Which of the crystals of space group Pm-3m that contain oxygen has the wanted mean nearest-neighbour distance

The target was a mean nearest-neighbour distance of 2.123 Å, within 0.020 Å. The candidates were 11 crystals of space group Pm-3m that contain oxygen. I calculated one at a time, with PBE in SIESTA 5.4.2. These are the known mean atomic masses of the candidates:

<table>
<tr><th>candidate</th><th>mean atomic mass (u)</th></tr>
<tr><td>Ca3MgO4</td><td>26</td></tr>
<tr><td>Mg3ZnO4</td><td>25</td></tr>
<tr><td>Sr3MgO4</td><td>44</td></tr>
<tr><td>K3AuO</td><td>66</td></tr>
<tr><td>Na3AuO</td><td>56</td></tr>
<tr><td>MgZn3O4</td><td>36</td></tr>
<tr><td>Ca3PbO</td><td>69</td></tr>
<tr><td>Ca3SiO</td><td>33</td></tr>
<tr><td>SrMg3O4</td><td>28</td></tr>
<tr><td>Li3ClO</td><td>14</td></tr>
<tr><td>BaCd3O4</td><td>67</td></tr>
</table>

Earlier results help here. For crystals of space group Pm-3m that contain oxygen, those with a higher mean atomic mass mostly show a larger mean nearest-neighbour distance. So the mean atomic mass guides the search.

I started with Na3AuO, which gave 2.499 Å.

The result was above the target. So I went to a lower mean atomic mass and chose Ca3MgO4 (26 u). That gave 2.369 Å.

The value was too high, so the next candidate needed a lower mean atomic mass. Li3ClO has 14 u. Its result was 2.118 Å.

This one fits, so I stopped here.